## Search over biaxial strain in the (0001) plane for a target minimum direct gap of TiSi4C5 (R3m)

This search looks for the biaxial strain in the (0001) plane that gives TiSi4C5 (R3m) a minimum direct gap of 1.506 eV ± 0.008 eV. The runs are made with PBEsol in Quantum ESPRESSO 7.5. The available settings are limited to -2, -1, 0, +1 and +2 %.

The search starts at 0 %. The result is 1.418 eV. The value is too low. A single run gives no direction, so the next try is at +2 %. The result is 1.502 eV. This is within the tolerance. The search ends.